The aim is to find the strain along [111] under uniaxial stress at which HfTiPb2O6 (Fm-3m) has a volume per atom of 13.16 Å³, to within 0.01 Å³. Calculations use SCAN in VASP. Calculations can be done at 0, +1.5, +3 and +4.5 % only, which sets the resolution of the answer.

We start at +3 % and obtain 13.06 Å³. So far the result is too low. It is known that stretching a crystal usually gives it more volume. This points to +4.5 % as the next setting, which yields 13.16 Å³. The result is close enough to 13.16 Å³, and no further runs are needed.